I need the strain along [11-20] under uniaxial stress at which YCo5 (P6/mmm) has a uniaxial stress of 1.96 GPa, with a tolerance of 0.20 GPa. To find it I ran SevenNet-0 calculations in SevenNet 0.13.0 at several settings. Runs are available only at -2, -1, +1 and +2 %.

The first run, at +1 %, gives 1.07 GPa. The value so far is too low. Since more stretching needs more tensile stress, I moved to +2 %, which gave 2.04 GPa. This is close enough to the target of 1.96 GPa, and the search ends after two runs. Exactly 1.96 GPa would need about +1.92 %, interpolated between the runs.